### Search over biaxial strain in the (001) plane for a target strain normal to the plane in Li2ZrO3 (C2/c)

At which biaxial strain in the (001) plane does Li2ZrO3 (C2/c) reach a strain normal to the plane of -0.68 %, to within 0.10 %? This is settled by PBE calculations run in VASP 6.6.1. Only -3, -1.5, +1.5 and +3 % are available as settings for the runs.

Starting point +3 % yields -1.26 %.
Result too low at this point. It is known that a crystal that is stretched in a plane usually gets thinner across it. Following that, +1.5 % was tried and gave -0.62 %.
Close enough to -0.68 %. Done after two runs.